### A target lattice parameter a for WGeO4 (P4/mmm) and the pressure that yields it

At which pressure does the lattice parameter a of WGeO4 (P4/mmm) reach 3.4361 Å, within 0.0040 Å? We answer this with calculations using PET-MAD-S 1.6 in UPET 0.3.1. The calculations can be done only at 0, 3, 6 and 12 GPa.

A first run at 0 GPa gives 3.4554 Å.

The result so far is too high. We know that pressure usually shortens the lattice parameters. So the next run uses 6 GPa. It gives 3.4192 Å.

A straight line through the last two runs reaches the target at about 3.2 GPa. The nearest available setting is 3 GPa. It gives 3.4376 Å.

The value lies within the tolerance. We stop after three runs.